### Biaxial strain in the (001) plane as a control parameter for the strain normal to the plane of In5As4P (I-4)

The target is a strain normal to the plane of -2.79 % for In5As4P (I-4), with an accepted deviation of 0.30 %. The required biaxial strain in the (001) plane is found from a series of GFN1-xTB calculations in tblite 0.8.0. Runs are restricted to the settings -2, -1, +1 and +2 %.

The search is started at -2 %, where 2.72 % is found. Because a crystal that is stretched in a plane usually gets thinner across it and the current value is too high, -1 % is chosen for the next run. It yields 1.37 %.

A straight line through the last two runs reaches the target at about +2.1 %. The nearest available setting, +2 %, is used next and gives -2.86 %. With this result inside the tolerance, the search is complete after three runs.